Searching crystals of space group Pmmm for a crystal with a chosen formation energy

Calculations with PBE in VASP, one candidate at a time, are used to find which of 15 crystals of space group Pmmm has a formation energy of −1.84 eV/atom, allowing 0.10 eV/atom. Each candidate's mean nearest-neighbour distance has been calculated before, and those values are collected below.

```
candidate    mean nearest-neighbour distance (Å)
AlIn3Sb3As                                2.8721
Nb3WO8                                    2.0194
Al3NiRu2                                  2.5406
MnRu3                                     2.6258
NbIr2WO8                                  2.0037
Cr3GeO8                                   1.9083
Ti2VWO8                                   1.9692
Hf2VWSi4                                  2.5710
CsSnI2Cl                                  3.2349
TiTa2NbAl12                               2.7203
MnFePdPt                                  2.6924
Mn2HgGe                                   2.6876
MnFeCoPt                                  2.5896
Ta3As5                                    2.7414
MnCoPdPt                                  2.6848
```

Among crystals of space group Pmmm, the mean nearest-neighbour distance and the formation energy tend to rise together in earlier results, so a larger mean nearest-neighbour distance points to a higher formation energy. This helps decide where to look.

The search starts with MnFePdPt, which gives −0.17 eV/atom.

Being too high, the result points towards a smaller mean nearest-neighbour distance, so NbIr2WO8 is tried next. Its mean nearest-neighbour distance is 2.0037 Å, and it yields −1.54 eV/atom.

That is too high, so the next candidate should have a smaller mean nearest-neighbour distance: Cr3GeO8, with 1.9083 Å. It gives −1.83 eV/atom.

With that, the target of −1.84 eV/atom is met within the tolerance, and the search has found its crystal after three runs.